At which biaxial strain in the (111) plane does the band gap of TiRuTe (half-Heusler) come to 0.601 eV, within 0.020 eV? We answer this with PBE calculations in VASP 6.6.1. Calculations are available only at 0, +1.5, +3 and +4.5 %.

At +3 %, the first calculation yields 0.552 eV. The result lies below the target. To establish the direction, a second run at 0 % is needed, and it gives 0.758 eV.

The runs at 0 % and +3 % enclose the target. We therefore choose +1.5 %, between them, which gives 0.639 eV. Between +1.5 % and +3 %, two adjacent settings, the result passes through 0.601 eV without either run falling within the tolerance. The search thus ends without a match. The nearest result, 0.639 eV, belongs to +1.5 %, and interpolation places the target at about +2.2 %.